### Finding a target formation energy among crystals that contain indium

Which of 11 crystals that contain indium has a formation energy of -0.23 eV/atom, within 0.05 eV/atom? The formation energy is calculated with MACE-MPA-0+D3(BJ) in MACE 0.3.16, one candidate at a time. Listed below: the known mean atomic mass of all candidates.

| candidate | mean atomic mass (u) |
|---|---|
| Ga3In2As5 (Cm) | 81 |
| Al3In3Sb5As (Pmm2) | 92 |
| Y3InN4 (C2/c) | 55 |
| AlIn5N6 (P31m) | 57 |
| In6SbAsP4 (Cm) | 84 |
| Zn3AlInO6 (R3m) | 39 |
| GaIn3P4 (Pm) | 67 |
| Ga3In5Se8 (P3m1) | 88 |
| Ga3In3Sb4AsP (Cm) | 96 |
| GaIn4Sb5 (Imm2) | 114 |
| Al5InAs5P (Cm) | 55 |

Earlier results for crystals that contain indium show that those with a higher mean atomic mass mostly have a higher formation energy. This guides the choice. First up: Al5InAs5P, with a formation energy of -0.40 eV/atom. Below target, so the search moves to a higher mean atomic mass: AlIn5N6 at 57 u gives -0.29 eV/atom. Too low. Turning to a higher mean atomic mass, the next candidate is GaIn3P4 (67 u), which gives -0.22 eV/atom. GaIn3P4 meets the target of -0.23 eV/atom with -0.22 eV/atom, after three runs.